For Al5GaN6 (P3m1), the minimum direct gap depends on shear strain between [1-100] and [11-20]. The aim is a value of 3.306 eV, within 0.009 eV. The calculations are done with PBEsol in VASP. The settings at which a calculation may be performed are restricted to 0, +1.5, +3 and +4.5 %.

Start at 0 %. The result is 3.419 eV. An end setting was tried first, and the value was too high. The remaining settings all lie on one side of it. Next comes +1.5 %, which gives 3.362 eV.

A linear estimate from the last two runs points to about +3.0 %. The run at +3 % is the nearest possible. Its value is 3.301 eV. This result is within the tolerance. In total the search used three runs.